### Reaching a set strain normal to the plane in Zn3PbTe2Se2 (Cm) by adjusting the biaxial strain in the (010) plane

At which biaxial strain in the (010) plane does the strain normal to the plane of Zn3PbTe2Se2 (Cm) come to -1.604 %, within 0.200 %? Calculations with PBEsol in VASP 6.6.1 answer this. Results are available for -2.4, -1.2, +1.2 and +2.4 %, and nowhere in between.

The search opens with a run at -2.4 %, which gives 2.205 %. So far the result is too high, and a crystal that is stretched in a plane usually gets thinner across it. This points to +1.2 % as the next setting. It gives -0.926 %. The last two runs, joined by a straight line, point to about +2.0 %. The nearest setting available is +2.4 %, and it gives -1.725 %. Since this lies within the tolerance of the target, no further runs are needed.

In the order in which they were made, the runs described above are as follows.

```
strain (%),normal strain (%)
-2.4,2.205
1.2,-0.926
2.4,-1.725
```